### KNiF3 (cubic perovskite): lattice parameter a against share of Ni replaced by Mg

This section determines, by PBEsol calculations in GPAW, the share of Ni replaced by Mg that brings the lattice parameter a of KNiF3 (cubic perovskite) to 3.9927 Å within 0.0003 Å. Runs can be performed at 0, 25, 50, 75 and 100 %, and at no other setting.

At 50 % the calculation yields 3.9952 Å.

The value is above the target. To find which way the setting must move, a second run is made at 25 %, which gives 3.9988 Å.

A straight line through the two most recent runs puts the target at roughly 67 %. The next run uses 75 %, the closest possible setting, and yields 3.9928 Å.

The result lies within the tolerance, so the search ends here.